Which of 11 crystals that contain cadmium has an elastic constant C33 of 83 GPa, within 2 GPa? The elastic constant C33 is calculated for one candidate at a time with PW91 in SIESTA. The table lists the volume per atom of each candidate as obtained in earlier calculations.

| candidate | volume per atom (Å³) |
|---|---|
| Cd3TeSeS (P3m1) | 30.6 |
| Mg2ZnCdO4 (P4mm) | 11.0 |
| CdHgS2 (P3m1) | 25.9 |
| CdSe (wurtzite) | 29.3 |
| Cd2SeS (P3m1) | 27.4 |
| ZnCdAsCl (P-6m2) | 25.8 |
| MgCdTe2 (P3m1) | 35.8 |
| Cd2SeS (R3m) | 27.9 |
| Mg2CdSb2 (P-3m1) | 27.7 |
| HgCdSe2 (P3m1) | 29.6 |
| ZnCd2Se3 (I-4m2) | 27.8 |

Earlier results for crystals that contain cadmium show that those with a larger volume per atom mostly have a lower elastic constant C33, which guides the choice of candidates.

Starting with Cd3TeSeS, the result is 74 GPa.

Too low, so the search turns to a smaller volume per atom, choosing HgCdSe2 (29.6 Å³), which gives 79 GPa.

Since the value is too low, Cd2SeS (R3m) follows, with its smaller volume per atom of 27.9 Å³. The result is 84 GPa.

The search ends here, as this crystal fulfils the requirement.